We want to find the pressure at which the band gap of H4C4NO (C2/c) reaches 2.56 eV, within 0.01 eV. To answer this, we run r2SCAN+D3(BJ) calculations in the unnamed plane-wave code. Calculations can be run only at the settings 0, 1.5, 3 and 4.5 GPa.

A first run at 0 GPa gives a value of 2.68 eV.

Too high at the first, end-of-range setting. That leaves settings on one side only. The next, 1.5 GPa, gives 2.56 eV.

This is within the tolerance, so the search ends here.